Search for a given maximum zone-centre phonon frequency without LO shift in crystals of space group R-3c

Target: a maximum zone-centre phonon frequency without LO shift of 1243 cm⁻¹, within 30 cm⁻¹, among 16 crystals of space group R-3c. Candidates are computed in turn with PBEsol in VASP. Earlier calculations already provide the mean nearest-neighbour distances of the candidates, shown here:

```
candidate  mean nearest-neighbour distance (Å)
LuYO3                                   2.1567
InBO3                                   1.5403
Al2Se3                                  2.5173
Al2O3                                   1.8617
LiWO3                                   1.9682
LuPO3                                   1.8138
Al2S3                                   2.3708
LuBO3                                   1.5533
LuGaO3                                  2.0027
CaGeO3                                  1.8336
LaGaO3                                  2.0598
NaSe3N                                  2.0745
LiAsO3                                  1.7547
ZnSiO3                                  1.6964
SrHfO3                                  2.1572
AlF3                                    1.8081
```

Earlier results for crystals of space group R-3c show that a larger mean nearest-neighbour distance mostly goes with a lower maximum zone-centre phonon frequency without LO shift, which guides the choice.

First up is LuPO3, at 498 cm⁻¹. The result is too low. Next comes InBO3, whose mean nearest-neighbour distance is smaller (1.5403 Å). It gives 1222 cm⁻¹. That matches the target of 1243 cm⁻¹, so this is the crystal sought, found after two runs.